Adjustment of biaxial strain in the (11-20) plane to set the volume per atom of Ni3Au3Sn2 (R-3m)

The biaxial strain in the (11-20) plane at which Ni3Au3Sn2 (R-3m) has a volume per atom of 16.81 Å³ (tolerance 0.02 Å³) is determined from a series of PET-OMat-S calculations with UPET 0.3.1. Calculations are available only at -1.5, -0.75, 0, +0.75 and +1.5 %.

The search begins at 0 % with a result of 16.66 Å³. It is known that stretching a crystal usually gives it more volume. As the value so far is too low, the search continued with +1.5 %. The result was 16.81 Å³. This meets the target within the tolerance. No further runs were made.